## Searching crystals that contain yttrium for a wanted band gap

Goal: among 10 crystals that contain yttrium, one with a band gap of 3.391 eV, within 0.100 eV. I run PBE in ABINIT on the candidates one after the other. Earlier calculations give the following formation energies for the candidates:

```
candidate          formation energy (eV/atom)
Y2HfB6 (R-3m)                          -0.690
YNbO4 (P2/c)                           -3.157
YSc6AlN8 (C2/m)                        -1.737
Y2TaNbO8 (P2)                          -3.209
LiYHf2O6 (P4/mmm)                      -3.048
YGaO3 (R-3c)                           -2.611
YScAlGaN4 (P2/m)                       -0.994
Y2GeS4 (I-4m2)                         -1.493
YAl2Ge2 (P-3m1)                        -0.421
Y2MgAu2Sn (P3m1)                       -0.687
```

Earlier results for crystals that contain yttrium show that those with a higher formation energy mostly have a smaller band gap. I use this to choose the next candidate.

Candidate 1 is LiYHf2O6. Result: 3.070 eV.

Below target. Next candidate: Y2TaNbO8, formation energy -3.209 eV/atom, which is lower. It gives 3.576 eV.

Above target. Next candidate: YNbO4, formation energy -3.157 eV/atom, which is higher. It gives 3.409 eV.

Close enough to 3.391 eV. This is the one.